A crystal with a band gap of 4.10 eV, within 0.10 eV, was sought among 11 crystals of space group C2 that contain oxygen. The band gap was calculated for one candidate after another with PBE in the unnamed plane-wave code. The table below gives the mean nearest-neighbour distance for each candidate, as obtained in earlier calculations.

```
candidate	mean nearest-neighbour distance (Å)
Cu2As2O7	1.745
YScTa2O8	1.963
SrCaAg4O4	2.136
ScInGe2O7	1.833
MgHfSi2O7	1.718
CdSi2SnO7	1.731
MgSi2SnO7	1.716
AlInHgSe2O2	2.113
Sc4SeS2O3	2.256
SiGeO4	1.658
AgAu3As4O12	1.773
```

The candidates were chosen with the help of earlier results for crystals of space group C2 that contain oxygen, in which a larger mean nearest-neighbour distance mostly goes together with a smaller band gap.

A value of 2.76 eV was obtained for ScInGe2O7, the first candidate. To bring the result up, SiGeO4 was taken next, as its mean nearest-neighbour distance of 1.658 Å is smaller. It gave 4.15 eV. The tolerance is met, so this is the crystal that was being looked for.